To find which of 14 sheets that contain iodine reaches an ionisation energy of 6.325 eV within 0.060 eV, we ran r2SCAN+rVV10 calculations in VASP, one candidate at a time. Structure relaxation had been done in advance, with PBE+D3(BJ).

The band gap of each candidate was already known from earlier calculations and is listed below.

```
candidate,form,band gap (eV)
BiIO,3 layers,1.873
AuI,2 layers,1.746
CdGeI4,3 layers,2.179
CrI2,single layer,0.515
InAgI4,2 layers,0.830
NbIBrO,2 layers,1.118
NaGeI3,2 layers,2.861
SbAsI6,2 layers,2.187
Sb2S2IBr,2 layers,1.932
Li4I2O,3 layers,4.882
CdI2,4 layers,2.584
BiI3,2 layers,2.766
PbI2,2 layers,2.810
SnPbI6,2 layers,0.925
```

We used a trend from earlier results for sheets that contain iodine: those with a larger band gap mostly have a higher ionisation energy.

We started with NaGeI3, which gave 6.185 eV. Too low. The next candidate, Li4I2O, had a larger band gap of 4.882 eV and came out at 6.274 eV. This was the crystal we were looking for, so the search ended after two runs.